The volume per atom was to come to 47.984 Å³, within 0.300 Å³, for one of 14 crystals of space group Pm. The candidates were calculated singly with PET-MAD-S 1.6 in UPET.

The table below lists the known mean atomic mass of each candidate.

\begin{tabular}{lr}
\hline
candidate & mean atomic mass (u) \\
\hline
ZrTiTa2Si3Ge & 82.2 \\
HfSi3GeSnN8 & 40.4 \\
HfSi2N4 & 41.5 \\
AlGa5As3N3 & 53.5 \\
Ti3TaSi3Ge & 60.2 \\
Hf2Ge3SnN8 & 57.5 \\
ScGa2BN4 & 31.4 \\
CsRb3Ba4I12 & 123.1 \\
Pd2Pt2Si3Ge & 95.0 \\
LiAg5Ge2 & 86.4 \\
Ta4Nb4As3P5 & 92.2 \\
AlB3N4 & 14.4 \\
SiGe3Sn2N8 & 42.5 \\
ZrHfCN & 73.9 \\
\hline
\end{tabular}

The choice was guided by earlier results for crystals of space group Pm, in which a higher mean atomic mass mostly went with a larger volume per atom.

The search began with AlGa5As3N3, which gave 16.348 Å³.

The value was below the target. A higher mean atomic mass was needed, and CsRb3Ba4I12, at 123.1 u, gave 48.007 Å³.

This one fell within the tolerance and was taken as the result of the search for 47.984 Å³.